For MgZnO2 (P3m1), a volume per atom of 11.863 Å³ is targeted, with a tolerance of 0.008 Å³. The strain along [0001] under uniaxial stress is varied, and each setting is calculated with rigid-ion Morse in LAMMPS 22 Jul 2025. The calculations are available only at the following settings: -2, -1, 0, +1 and +2 %.

At 0 %, the result is 11.843 Å³. The value obtained so far was too low. It is known that stretching a crystal usually gives it more volume. The next run therefore used +2 %, on the side this points to. It gave 11.919 Å³.

The target falls between the values obtained at 0 % and +2 %. A run at +1 %, which lies in between, gives 11.881 Å³. The target of 11.863 Å³ lies between the results for 0 % and +1 %. These two settings are neighbours among those available. Neither result lies within the tolerance. The closer of the two is +1 %, with 11.881 Å³. A straight line between the two results reaches the target at about +0.5 %.